At which biaxial strain in the (001) plane does the mean nearest-neighbour distance of FeCo6Pt7 (C2/m) come to 2.6222 Å, within 0.0020 Å? This is answered by PBEsol calculations carried out in VASP. Only 0, +1, +2 and +3 % are supported as settings for new runs.

At +1 %, a value of 2.6099 Å is obtained. Since the result is too low and one run does not show the direction, 0 % is tried next. The result is 2.6216 Å. With this, 2.6222 Å is matched within the tolerance after two runs, and the search is closed.